Selecting from crystals that contain zinc by Debye temperature

We search 12 crystals that contain zinc for one with a Debye temperature of 321.4 K to within 8.0 K. Candidates are calculated one after another using PET-MAD-S 1.6 in UPET.

Values of the mean nearest-neighbour distance are already available for all candidates from earlier calculations and are summarized in the following table.

| candidate | mean nearest-neighbour distance (Å) |
|---|---|
| Zn3Be2Se4S (I-4m2) | 2.32 |
| ZnSnAs2 (P3m1) | 2.52 |
| ZnAg6Sn (Pmm2) | 2.87 |
| Zn7Se3S4 (R3m) | 2.36 |
| LiZnAlF6 (P312) | 1.85 |
| Mg2Zn2HgSe5 (I-4m2) | 2.52 |
| SrCa3Zn2P4 (Amm2) | 2.47 |
| Zn4HgSe2S3 (Cm) | 2.39 |
| MgZn4O5 (I-4m2) | 1.97 |
| Mg3Zn6Cd3Se8S4 (Cm) | 2.43 |
| Sc2ZnPd (Heusler) | 2.86 |
| Zn4Te2SeS (P3m1) | 2.47 |

In crystals that contain zinc, as earlier results show, those with a larger mean nearest-neighbour distance mostly have a lower Debye temperature. The search is directed accordingly.

1. For MgZn4O5, the first candidate, the Debye temperature comes out as 419.0 K.
2. With the result above the target, we continue with Zn3Be2Se4S, whose mean nearest-neighbour distance is larger at 2.32 Å. It gives 354.7 K.
3. The result lies above the target. Moving to a larger mean nearest-neighbour distance, we calculate Zn4HgSe2S3 (mean nearest-neighbour distance 2.39 Å) and find 266.2 K.
4. From the last two results, a linear estimate suggests a mean nearest-neighbour distance of about 2.35 Å. We therefore calculate Zn7Se3S4, whose mean nearest-neighbour distance of 2.36 Å is the closest left, and obtain 317.6 K.

This crystal is therefore the one that was sought, and the search ends after four runs.